**Crystals that contain aluminium and their effective hole masses: finding the one we needed**

Among 12 crystals that contain aluminium, we looked for a crystal whose effective hole mass came to 1.05 mₑ, to within 0.02 mₑ, running PBEsol+D3(BJ) in VASP for one candidate at a time.

From earlier calculations we already had the minimum direct gap of each candidate, listed below.

```
candidate	structure	minimum direct gap (eV)
AlP	zinc blende	3.35
Al4As3P	Amm2	1.24
AlGa2N3	P6_3mc	2.60
Al2O3	R-3c	6.22
Al2TeSe	R3m	1.16
GaAlSb2	P-4m2	0.61
AlGa2P3	P6_3mc	1.62
Al2In4As5P	P3m1	0.46
AlGa2As3	P6_3mc	0.88
Al4SbAs3	P-43m	0.61
LiAlSe2	R3m	0.89
GaAlSb2	Pmn2_1	0.47
```

Among crystals that contain aluminium, earlier results showed a larger minimum direct gap mostly going with a larger effective hole mass, and that guided which candidate we picked.

We started with AlGa2As3, which gave 0.16 mₑ.

Since the result was below the target, we moved to a larger minimum direct gap and took Al2O3 (6.22 eV), which gave 1.05 mₑ.

That matched the target of 1.05 mₑ, and the search ended after two runs.